The task is to find, among 12 crystals of space group P3m1 that contain germanium, one with an elastic constant C44 of 36 GPa, to within 3 GPa. Each candidate needs its own MACE-MPA-0 calculation in MACE. We start from known values. The next table gives the volume per atom of each candidate from earlier work.

```
candidate    volume per atom (Å³)
Ir7SiGe                      15.0
Ge3Sn7Pb2                    33.6
Si4GeC5                      10.9
Si4Ge2SnC3                   14.9
TiCo6Si3Ge3                  12.5
Ge11Sn                       24.3
TaCoNi3Ge                    12.4
Pt7SiGe                      15.8
Ge7C                         20.7
CdGeCO                       15.2
Al7Si7Ge2                    22.9
Ta4GeSnC4                    15.6
```

Among crystals of space group P3m1 that contain germanium, those with a larger volume per atom mostly have a lower elastic constant C44 in earlier results, and this guides our choice.

TiCo6Si3Ge3 comes first, with an elastic constant C44 of 81 GPa. That is too high, so the next candidate has a larger volume per atom: Ge7C, with 20.7 Å³. It gives 33 GPa. That matches the target of 36 GPa, and the search ends after two runs.